**Selection of a crystal with a given Debye temperature from crystals that contain aluminium**

Among 10 crystals that contain aluminium, a crystal with a Debye temperature of 330.8 K (tolerance 10.0 K) is sought. Each candidate is calculated separately with PET-OMat-S in UPET.

For each candidate, the mean nearest-neighbour distance from earlier calculations is as follows.

<table>
<tr><th>candidate</th><th>structure</th><th>mean nearest-neighbour distance (Å)</th></tr>
<tr><td>Al3Ga2InP6</td><td>P3m1</td><td>2.40</td></tr>
<tr><td>ZrZnAl2N4</td><td>Pm</td><td>1.94</td></tr>
<tr><td>BeAl2SiAs4</td><td>I-42m</td><td>2.36</td></tr>
<tr><td>Al3As2P</td><td>I-4m2</td><td>2.44</td></tr>
<tr><td>Sc3AlIn2N6</td><td>C2/m</td><td>2.19</td></tr>
<tr><td>Al7As3P4</td><td>R3m</td><td>2.40</td></tr>
<tr><td>Al8GaInP10</td><td>Pm</td><td>2.39</td></tr>
<tr><td>ZrAlN2</td><td>P-3m1</td><td>2.16</td></tr>
<tr><td>Al3NiRu</td><td>I4mm</td><td>2.53</td></tr>
<tr><td>AlS</td><td>rock salt</td><td>2.60</td></tr>
</table>

Selection rule, valid for crystals that contain aluminium: a larger mean nearest-neighbour distance mostly indicates a lower Debye temperature, according to earlier results. Candidate 1: BeAl2SiAs4. Calculated Debye temperature: 418.3 K. To lower the result, Al3NiRu is chosen, whose mean nearest-neighbour distance is larger (2.53 Å). Its value is 540.1 K. For Al3NiRu, the deviation from the target increased, against the expected tendency. This shows that mean nearest-neighbour distance is not the only factor. The search proceeds. Since the value exceeds the target, the search moves to a larger mean nearest-neighbour distance. AlS, at 2.60 Å, gives 333.9 K. This is the crystal that was looked for. No further candidates are examined.